A band gap of 0.49 eV, to within 0.10 eV, is sought among 13 crystals that contain gallium. One candidate at a time is calculated with revPBE in SIESTA 5.4.2. The calculations were performed on structures previously relaxed at the PBE level. Each candidate is listed with its mean atomic mass, which is known beforehand.

```
candidate          mean atomic mass (u)
Sc2GaIn2N5 (R3m)                     46
GaNi2Bi (Pmn2_1)                     99
LiGaSe2 (I-42d)                      59
YSc4GaN6 (C2)                        35
Sc2GaBBi4 (P3m1)                    126
Sc2Al3GaN6 (P4mm)                    27
GaAgO2 (R3m)                         52
Ga2O3 (R-3c)                         37
Ga3Sb2As (P3m1)                      88
Ga2SbAs (R3m)                        84
Ga3In2AsP4 (Imm2)                    64
Ga8Sb7As (F-43m)                     93
AlGaO3 (C2/m)                        29
```

Among crystals that contain gallium, those with a higher mean atomic mass have mostly been found to have a smaller band gap. The choice is guided accordingly.

A first calculation is made for Sc2Al3GaN6, giving 0.77 eV. Since the result is too high, a higher mean atomic mass is required. The candidate YSc4GaN6 (35 u) gives 0.54 eV. This is the crystal that was sought, and the search ends after two runs.